Task: find the biaxial strain in the (0001) plane at which the in-plane stress of HfWSiC (R3m) reaches -3.53 GPa, within 0.40 GPa. Each trial is a PBEsol calculation in VASP 6.6.1. For this exercise, the available settings are limited to -1.6, -0.8, +0.8 and +1.6 %.

The search begins at +1.6 %, which gives 3.64 GPa. So far the result is too high, and it is known that more stretching needs more tensile stress. The search therefore continues with -0.8 % and obtains -1.80 GPa. A straight line through the last two runs reaches the target at about -1.56 %. The nearest available setting is -1.6 %, which gives -3.60 GPa. The target of -3.53 GPa is now met within the tolerance, and the search is complete.